For a set of 14 crystals of space group Pmm2, a candidate with a mean nearest-neighbour distance of 2.213 Å, within 0.020 Å, was sought. The calculations were performed with GPAW and PBEsol+D3(BJ), one candidate at a time.

The following table gives the known mean atomic mass for each candidate.

```
candidate     mean atomic mass (u)
KGaTeO                        63.1
K2Ga2TeSO2                    51.2
Ga3SbAsP                      72.8
CdHgSeS                      106.0
Al2Se2BrCl                    54.5
Ga2In2SbAs2P                  84.0
KGaSO                         39.2
Mg2Cd4Te5Se                  101.3
Al4SbAs2P                     51.3
AlInSbP                       73.6
Zn2Cd4Te5Se                  108.1
GaInSbAs                      95.3
SrPbAsBr                     112.4
MgCdSeS                       61.9
```

For crystals of space group Pmm2, earlier results indicate that the mean nearest-neighbour distance is mostly larger when the mean atomic mass is higher. This relation was applied in selecting the candidates.

1. The calculation for Al2Se2BrCl, chosen as the first candidate, yielded 2.447 Å.
2. Since the value exceeded the target, KGaSO, with a lower mean atomic mass of 39.2 u, was calculated next, yielding 2.174 Å.
3. The result lay below the target. Accordingly, a candidate with a higher mean atomic mass was selected, namely K2Ga2TeSO2 (51.2 u), which gave 2.225 Å.

Since this result lies within the tolerance, the search was concluded with this crystal.